A target maximum zone-centre phonon frequency without LO shift among crystals that contain hafnium

For a set of 8 crystals that contain hafnium, the task is to find one with a maximum zone-centre phonon frequency without LO shift of 655.9 cm⁻¹, within 10.0 cm⁻¹. Candidates are calculated one by one with PBE in VASP 6.6.1. For each candidate, the mean nearest-neighbour distance was already available from earlier calculations:

| candidate | structure | mean nearest-neighbour distance (Å) |
|---|---|---|
| HfVO4 | P-4m2 | 1.981 |
| Hf2AlGa | Cmmm | 2.959 |
| HfTi4N5 | I4/m | 2.113 |
| HfNbO4 | P-4m2 | 2.051 |
| Hf2NiPtGe2 | P-4m2 | 2.576 |
| Zr2HfN3 | I4/mmm | 2.257 |
| ZrHf3S8 | P-4m2 | 2.535 |
| HfSi | Cmmm | 2.722 |

The choice was guided by earlier results for crystals that contain hafnium, among which those with a larger mean nearest-neighbour distance mostly have a lower maximum zone-centre phonon frequency without LO shift.

The first calculation, for HfTi4N5, gives 601.8 cm⁻¹. This is too low, so a crystal with a smaller mean nearest-neighbour distance is next: HfVO4, whose mean nearest-neighbour distance is 1.981 Å. It gives 682.8 cm⁻¹. From a straight line through the last two results, the target should lie at a mean nearest-neighbour distance of about 2.025 Å. HfNbO4, at 2.051 Å, is the nearest of those left and gives 644.1 cm⁻¹. The target was 655.9 cm⁻¹. Judging by the results and the guiding rule, this requires a mean nearest-neighbour distance from 1.981 Å to 2.051 Å. No candidate left to try has a value in this window, so the search stops. The nearest value found was 644.1 cm⁻¹, for HfNbO4.